In this exercise we look among 10 crystals that contain silver for one with an elastic constant C33 of 134.5 GPa, within 4.0 GPa. The elastic constant C33 is calculated for one candidate at a time with PET-OMAD-S in UPET.

Earlier calculations already give the volume per atom for each candidate, as listed in the following table.

| candidate | structure | volume per atom (Å³) |
|---|---|---|
| Al2CuAg | P-3m1 | 16.757 |
| NaAgCl2 | P3m1 | 21.075 |
| InAg2IN2 | I-4m2 | 17.118 |
| ScAg4 | I4/m | 17.148 |
| GaAgTeSe | P3m1 | 22.062 |
| AgAuSn | R3m | 19.744 |
| La2AgPtGe2 | P-6m2 | 22.453 |
| TiGa2Ag | P4/mmm | 15.565 |
| BaAgAs | P6_3/mmc | 26.898 |
| KIn6Ag4 | P-6m2 | 23.126 |

We can guide the search with a trend seen in earlier results for crystals that contain silver: where the volume per atom is larger, the elastic constant C33 is mostly lower. The calculation for TiGa2Ag, our first candidate, yields 141.0 GPa. The result lies above the target. Following the rule of thumb, we pick a crystal whose volume per atom is larger, namely Al2CuAg (16.757 Å³), and obtain 165.9 GPa. Contrary to the rule of thumb, Al2CuAg takes us further from the target. Clearly the volume per atom does not decide everything, and the search goes on. Since we are above the target, the next candidate should have a larger volume per atom. We choose NaAgCl2, whose volume per atom is 21.075 Å³, and get 44.8 GPa. A straight line through the last two results puts the target at a volume per atom of about 17.877 Å³. Nearest remaining: ScAg4 (17.148 Å³), which gives 136.2 GPa. The search among the crystals is complete, since this one meets the target of 134.5 GPa.